# Finding the biaxial strain in the (001) plane that gives RbKIBr (P4/mmm) a chosen effective hole mass

Our goal is an effective hole mass of 1.34 mₑ for RbKIBr (P4/mmm), within 0.01 mₑ, and the setting we can change is the biaxial strain in the (001) plane. We find it by running PBE calculations in FLEUR. We cannot choose any setting we like here. The only ones we can run are 0, +1.2, +2.4 and +3.6 %.

We begin at 0 %. This first run gives 1.30 mₑ.

With +1.2 %, the next run gives 1.34 mₑ. We chose this setting because the first run, made at one end of the range, gave a value that was too low, which leaves only the settings on one side.

This is within the tolerance, so we stop. In total the search needed two runs.